Goal: among 11 films that contain oxygen, one with an ionisation energy of 8.7 eV, within 0.2 eV. The ionisation energy is calculated per candidate with HISS+SOC in the unnamed code. The geometries used here come from earlier relaxations with HSE06. Previous calculations provide the band gap of each candidate. The table lists them.

\begin{tabular}{lrrr}
\hline
candidate & crystal structure & film & band gap (eV) \\
\hline
InBiO3(11-20) & R3c & 8.8 Å & 4.019 \\
CdSnO3(11-20) & R3c & 5.5 Å & 3.233 \\
TaGaO4(010) & P2/c & 16.7 Å & 5.842 \\
CaSnO3(10-11) & R-3 & 13.6 Å & 4.621 \\
BiVO4(100) & I4\_1/amd & 11.0 Å & 4.023 \\
HfO2(101) & P4\_2/nmc & 5.8 Å & 6.655 \\
Ba4P2O(110) & Cmce & 9.7 Å & 1.523 \\
Ca2PtO4(100) & Pbam & 14.3 Å & 2.151 \\
Ba3Lu2O6(101) & I4/mmm & 8.4 Å & 4.400 \\
NbGaO4(001) & P2/c & 12.4 Å & 5.081 \\
ScZrTaO6(100) & P4\_2nm & 9.6 Å & 6.029 \\
\hline
\end{tabular}

Earlier results for films that contain oxygen show that those with a larger band gap mostly have a higher ionisation energy. This guides the choice of the next candidate.

The search begins with TaGaO4(010), which gives 9.5 eV.

This is too high, so the next candidate has a smaller band gap: NbGaO4(001), with 5.081 eV. It gives 8.6 eV.

This crystal is the one that was looked for, and the search ends.